At which share of La replaced by Y does the reflectance at 589 nm of LaLuO3 (Pnma) reach 14.73 %, within 0.05 %? We answered this with calculations using PBEsol in VASP. The available runs are restricted to 0, 50, 75 and 100 %, and intermediate settings were not computed.

The first run, at 0 %, gives 15.43 %.

With the first run at an extreme setting giving too high a value, there was only one way to go, and 75 % was run next, giving 14.73 %.

This lies within the tolerance around the target of 14.73 %, so the search ends after two runs.